Target: a volume per atom of 29.1 Å³ for SnTe (rock salt), within 0.2 Å³. The setting varied is pressure, and each run is carried out with PBE in GPAW. No intermediate settings are available, as runs are limited to 0, 1.5, 3 and 6 GPa.

The first run, at 0 GPa, gives 32.7 Å³. Because pressure lowers the volume per atom and the current value is too high, the workflow selects 1.5 GPa as the next setting. It returns 31.6 Å³.

Drawing a straight line through the two most recent points suggests about 4.9 GPa. The closest setting that can be used is 6 GPa, yielding 29.1 Å³. That is within the tolerance of the target value, and no further runs are needed.